# Lattice parameter a of Si2GeSnO8 (Imm2) as a function of share of Si replaced by Hf

For Si2GeSnO8 (Imm2), the question is which share of Si replaced by Hf gives a lattice parameter a of 6.60 Å within 0.03 Å. Each run is an r2SCAN calculation in the unnamed code. The entries for this crystal cover 0, 25, 50, 75 and 100 % and no other settings.

The search begins at 50 % with a result of 6.39 Å. Below target, direction unknown: a run at 25 % gives 6.29 Å. Since the last step led away from the target, the search turns to 75 %. The result is 6.59 Å. This value is close enough to 6.60 Å, so no further runs are needed. Total: three runs.

Below is a list of all runs, in the order in which they were made.

```
share replaced (%)  a (Å)
50                   6.39
25                   6.29
75                   6.59
```